**Finding the thickness of a hydrogen-capped film with (10-10) faces that gives SnC (wurtzite) the wanted electron affinity**

The question here is at which thickness of a hydrogen-capped film with (10-10) faces the electron affinity of SnC (wurtzite) reaches 2.93 eV, within 0.03 eV. I answer it with calculations using PBEsol in GPAW. The setup allows runs at 6.1, 9.2, 12.3 and 15.4 Å, with no settings in between or beyond these.

The first run, at 6.1 Å, gives 2.33 eV. The starting point was the extreme setting, and the value it produced was too low. Because no setting lies further out, the remaining candidates are all on one side. Running 12.3 Å gives 2.80 eV.

Still short of the target in the same direction. The run at 15.4 Å gives 2.92 eV. That is close enough to the target of 2.93 eV, and the search stops after three runs.